At which biaxial strain in the (001) plane does the minimum direct gap of Li2S (antifluorite) reach 5.04 eV, within 0.02 eV? We answer this with MS2 calculations in GPAW. Only -2, -1, 0, +1 and +2 % can be chosen as settings for a run.

We begin with -1 %, which gives 5.10 eV. The value is above the target, but one run does not show the direction. So we try -2 %, which gives 5.16 eV. Fitting a straight line through the last two results gives about 0.0 %. The next run is at 0 %, as close as we can get, and it gives 5.04 eV. This matches the target of 5.04 eV within the tolerance, so the search stops after three runs.